Target: maximum zone-centre phonon frequency without LO shift equal to 308.5 cm⁻¹ within 6.0 cm⁻¹, among 11 crystals that contain copper. Method PET-OMat-S, code UPET 0.3.1, one candidate per run. Mean atomic mass is available for all candidates beforehand:

<table>
<tr><th>candidate</th><th>structure</th><th>mean atomic mass (u)</th></tr>
<tr><td>Ni3CuAg2</td><td>P3m1</td><td>75.89</td></tr>
<tr><td>Cu8Pt</td><td>I4/mmm</td><td>78.16</td></tr>
<tr><td>Cu3Sn2Sb2</td><td>Cm</td><td>95.94</td></tr>
<tr><td>AlCoCu</td><td>half-Heusler</td><td>49.82</td></tr>
<tr><td>KCuH3</td><td>cubic perovskite</td><td>21.13</td></tr>
<tr><td>ZnCu</td><td>CsCl type</td><td>64.46</td></tr>
<tr><td>BaGa3Cu</td><td>I4mm</td><td>82.01</td></tr>
<tr><td>Co3Cu5Ru2</td><td>P-6m2</td><td>69.67</td></tr>
<tr><td>FeCu</td><td>P4/mmm</td><td>59.70</td></tr>
<tr><td>TaCu3Se4</td><td>I-42m</td><td>85.93</td></tr>
<tr><td>Al8Cu3Pt</td><td>C222</td><td>50.13</td></tr>
</table>

The choice is guided by earlier results for crystals that contain copper, where a higher mean atomic mass mostly came with a lower maximum zone-centre phonon frequency without LO shift. The first run, for Cu3Sn2Sb2, gives 165.0 cm⁻¹. Below target, so the next candidate has a lower mean atomic mass: BaGa3Cu at 82.01 u. It gives 162.6 cm⁻¹. The result for BaGa3Cu moved away from the target, against the rule of thumb, so mean atomic mass is not the only factor. Since the value is too low, a lower mean atomic mass is needed. Co3Cu5Ru2, with 69.67 u, gives 274.7 cm⁻¹. Linear estimate from the last two points: mean atomic mass about 65.95 u. Nearest candidate left: ZnCu at 64.46 u. Result: 195.1 cm⁻¹. For ZnCu the value moved away from the target. The tendency with mean atomic mass does not hold here. Since the value is too low, a lower mean atomic mass is needed. Al8Cu3Pt, with 50.13 u, gives 309.9 cm⁻¹. That is close enough to 308.5 cm⁻¹ to be within the tolerance, so this crystal is the one sought.